Finding the biaxial strain in the (001) plane that gives LiInCd2Se4 (I-42m) the right volume per atom

The aim here is to find the biaxial strain in the (001) plane at which the volume per atom of LiInCd2Se4 (I-42m) reaches 27.801 Å³, within 0.060 Å³. Calculations with HSE06 in VASP 6.6.1 provide the answer. Because runs can only be performed at -3, -1.5, 0, +1.5 and +3 %, the question comes down to choosing among these settings.

The search begins at 0 %, where the result is 27.701 Å³. It is known that stretching a crystal usually gives it more volume. Since the value found so far is too low, the search shifts accordingly to +1.5 %, where the result is 27.984 Å³. No available setting delivers the target of 27.801 Å³ within the tolerance. It lies between the results of the neighbouring settings 0 % and +1.5 %, of which 0 % is closer at 27.701 Å³. Drawing a straight line between those two results suggests the target would be met at around +0.5 %.